I looked for a crystal among 8 crystals with the Heusler structure whose degree of spin polarisation near the Fermi level is 92 %, allowing 3 % either way, using LDA in VASP on one candidate at a time. I used structures relaxed with PBEsol as input for these calculations.

The candidates and their mean atomic masses, which are already known:

| candidate | mean atomic mass (u) |
|---|---|
| TaMn2Al | 79.5 |
| CrCo2Si | 49.5 |
| MnFe2Si | 48.7 |
| MnAlCo2 | 49.9 |
| MnRh2Sn | 94.9 |
| VCo2Sn | 71.9 |
| MnNi2Sn | 72.8 |
| LaCeMg2 | 81.9 |

Earlier results for crystals with the Heusler structure show that those with a higher mean atomic mass mostly have a lower degree of spin polarisation near the Fermi level. I use this to guide the choice.

The first candidate is MnNi2Sn, and its degree of spin polarisation near the Fermi level comes out as 31 %. Too low, so I move to a lower mean atomic mass and pick MnFe2Si (48.7 u). The result is 96 %. The last two results define a straight line that reaches the target at a mean atomic mass of about 50.2 u. Of the candidates not yet calculated, MnAlCo2 (49.9 u) is closest, and its result is 91 %. This is the crystal I was looking for.